Target: a mean nearest-neighbour distance of 2.441 Å for AlAs (zinc blende), with a tolerance of 0.001 Å. We vary the pressure and calculate each case with PET-OMAD-S in UPET 0.3.1. Only 0, 0.5, 1, 1.5 and 2 GPa are possible settings for a run here.

Starting from 0 GPa, we obtain 2.459 Å. So far the result is too high. The physics helps here: pressure usually brings the atoms closer together. Following that, we run 0.5 GPa and obtain 2.453 Å. A linear estimate through the last two runs points to about 1.50 GPa. We run the nearest setting, 1.5 GPa, and obtain 2.442 Å. 1.5 GPa gives 2.442 Å, which is within range of 2.441 Å. We are done after three runs.

Laid out in one table, in the order they were done, the runs look like this:

| pressure (GPa) | mean nearest-neighbour distance (Å) |
|---|---|
| 0 | 2.459 |
| 0.5 | 2.453 |
| 1.5 | 2.442 |